**Search over pressure for the lattice parameter c of Hf3Nb3C4 (P3m1)**

Goal: find the pressure at which the lattice parameter c of Hf3Nb3C4 (P3m1) reaches 15.73 Å, within 0.01 Å. Calculations with MACE-MPA-0 in MACE. The grid of settings is fixed at 0, 2.5, 5 and 7.5 GPa, so every run has to use one of these.

First run at 7.5 GPa gives 15.67 Å.

Current result: too low. Because pressure usually shortens the lattice parameters, 5 GPa is the setting to try next. The run gives 15.73 Å.

Close enough to the target of 15.73 Å. Search finished.